## Search over pressure for a target density of Al2Ga2AsP3 (Pm)

It is to be determined at which pressure the density of Al2Ga2AsP3 (Pm) is 3.476 g/cm³, with a tolerance of 0.005 g/cm³. GFN1-xTB calculations in tblite are used for this. The runs are limited to 0, 0.5, 1, 1.5 and 2 GPa, and no other settings can be calculated.

A first run was made at 0 GPa, giving 3.402 g/cm³. The result so far is too low. Given that pressure raises the density, the appropriate next setting is 0.5 GPa, and the value obtained with it is 3.429 g/cm³. A straight line through the last two runs reaches the target at about 1.37 GPa. The nearest available setting, 1.5 GPa, was run next and gave 3.478 g/cm³. As the target is reached within the tolerance, the search is stopped. Three runs were made in all.